## Screening of crystals that contain magnesium by density of states near the Fermi level

To identify which of 10 crystals that contain magnesium had a density of states near the Fermi level of 0.535 states/eV per atom within 0.010 states/eV per atom, the candidates were calculated individually with rev-vdW-DF2 in Quantum ESPRESSO 7.5. The following table records the volume per atom of the candidates, taken from calculations made earlier.

```json
[
  {"candidate": "MgSnTeSe", "structure": "P-6m2", "volume per atom (Å³)": 35.686},
  {"candidate": "Mg2CdGeS4", "structure": "Cm", "volume per atom (Å³)": 19.023},
  {"candidate": "MgSi2", "structure": "rutile", "volume per atom (Å³)": 24.187},
  {"candidate": "Li2MgTl", "structure": "Heusler", "volume per atom (Å³)": 19.150},
  {"candidate": "Li2MgPb", "structure": "Heusler", "volume per atom (Å³)": 19.555},
  {"candidate": "MgGe2", "structure": "rutile", "volume per atom (Å³)": 25.250},
  {"candidate": "MgNiN2Cl2", "structure": "Amm2", "volume per atom (Å³)": 15.736},
  {"candidate": "NaMg2As2", "structure": "R-3m", "volume per atom (Å³)": 23.380},
  {"candidate": "Mg2CuGeO4", "structure": "Cm", "volume per atom (Å³)": 10.410},
  {"candidate": "MgGe2SnTe5", "structure": "P3m1", "volume per atom (Å³)": 28.426}
]
```

In earlier results for crystals that contain magnesium, crystals whose volume per atom was larger mostly also had a higher density of states near the Fermi level. Candidates were chosen with this in mind. Li2MgTl was calculated first, and its density of states near the Fermi level was found to be 0.319 states/eV per atom. The value lay below the target, so the search moved to a larger volume per atom. For MgGe2SnTe5, with 28.426 Å³, the calculation gave 0.623 states/eV per atom. By a linear estimate from the two latest results, the target corresponds to a volume per atom of about 25.741 Å³. The closest remaining candidate, MgGe2 at 25.250 Å³, yielded 0.535 states/eV per atom. The crystal was therefore the one sought, and the search concluded.